# Finding the pressure that gives CuBiSbCl (P3m1) a target lattice parameter c

Which pressure gives CuBiSbCl (P3m1) a lattice parameter c of 8.33 Å, to within 0.01 Å? Runs with PBE+D3(BJ) in VASP 6.6.1 settle the question. Only the settings 0, 0.5, 1 and 2 GPa are available for runs.

Run one uses 0 GPa and returns 8.40 Å.

The current value is too high. From physics we know that pressure usually shortens the lattice parameters, so 0.5 GPa is the sensible next choice. It yields 8.33 Å. With this result the search is complete.